The band gap of crystals of space group I-4 that contain sulfur: locating a chosen value

Here 12 crystals of space group I-4 that contain sulfur are searched for a band gap of 0.704 eV, within 0.100 eV, with one candidate at a time calculated by r2SCAN in VASP. Structural relaxation preceded these calculations and was done with PBEsol.

The following table gives the known mean atomic mass of each candidate.

| candidate | mean atomic mass (u) |
|---|---|
| MgCu2SnS4 | 50 |
| ZnGa2S4 | 48 |
| BPS4 | 28 |
| BaSrCaReS6 | 64 |
| VBS4 | 32 |
| Cu2HgSnS4 | 72 |
| AlInCu2S4 | 50 |
| ZrHf2TiS8 | 63 |
| Zr2HfSnS8 | 61 |
| InPS4 | 46 |
| AlPS4 | 31 |
| CdCu2SnS4 | 61 |

Earlier results for crystals of space group I-4 that contain sulfur show that those with a higher mean atomic mass mostly have a smaller band gap, which guides the choice among these candidates.

First comes ZnGa2S4, with a band gap of 2.869 eV.

Next, because the value is too high, comes Cu2HgSnS4, whose mean atomic mass of 72 u is higher. Its result is 0.000 eV.

A straight line through the last two results puts the target at a mean atomic mass of about 66 u. Of those left, BaSrCaReS6 comes nearest (64 u), and it gives 0.000 eV.

Next, because the value is too low, comes MgCu2SnS4, whose mean atomic mass of 50 u is lower. Its result is 0.648 eV.

The crystal thus meets the target within the tolerance, and the search ended.